Out of 10 crystals that contain selenium, we want the one with a mean nearest-neighbour distance of 2.57 Å within 0.02 Å. The mean nearest-neighbour distance comes from PBE calculations in the unnamed plane-wave code, done candidate by candidate. We have the mean atomic mass for all candidates in hand. Here it is.

| candidate | mean atomic mass (u) |
|---|---|
| Zr3HfSe8 (P-4m2) | 90 |
| AlGaCu2Se4 (I-4) | 67 |
| ZrZnSeC (P3m1) | 62 |
| PbSeO3 (P2_1/m) | 67 |
| Zn2PbSe2S (P-3m1) | 88 |
| Cu6SeS5 (P3m1) | 52 |
| Mg3SeS2 (P3m1) | 36 |
| Ni2SeS (P-6m2) | 57 |
| ZrTiSe4 (Pmmn) | 76 |
| NiCu2Se3 (P-6m2) | 70 |

A useful guide for crystals that contain selenium: in earlier results, a higher mean atomic mass mostly came with a larger mean nearest-neighbour distance. We choose candidates with this in mind.

We start with NiCu2Se3, which gives 2.36 Å.

Since we fell short, we look for a higher mean atomic mass. Zn2PbSe2S, at 88 u, gives 2.73 Å.

A straight line through the last two results puts the target at a mean atomic mass of about 80 u. Of the candidates left, ZrTiSe4 comes nearest (76 u), and it gives 2.56 Å.

This is within the tolerance, so the search ends with this crystal after three runs.